The task is to find the pressure that brings the volume per atom of Ge2Sn2TeSe2S (Pm) to 25.2 Å³, within 0.1 Å³, with rev-vdW-DF2 calculations in VASP. No settings other than 0, 1.5, 3 and 4.5 GPa were accessible to the calculations.

The initial run at 0 GPa yields 26.3 Å³. The value so far is too high. Since pressure lowers the volume per atom, the next setting is 3 GPa, which gives 24.3 Å³. A straight line through the last two runs reaches the target at about 1.7 GPa. The nearest available setting, 1.5 GPa, gives 25.1 Å³. The target of 25.2 Å³ is met at 1.5 GPa, where the value is 25.1 Å³.